Tuning the density of Ta4Ru2N3 (C2/m) through the biaxial strain in the (001) plane

The target is a density of 13.953 g/cm³ for Ta4Ru2N3 (C2/m). A deviation of up to 0.020 g/cm³ is acceptable. We change the biaxial strain in the (001) plane and calculate with MACE-MPA-0 in MACE. Keep in mind that only a few settings are available. They are -0.75, 0, +0.75 and +1.5 %.

The first run is at -0.75 %. It gives 14.167 g/cm³. The current value is too high. Here the physics helps, since stretching a crystal usually lowers its density. The next setting is therefore +0.75 %. It gives 13.958 g/cm³. That is what we wanted. The target of 13.953 g/cm³ is reached within the tolerance, and the search ends after two runs.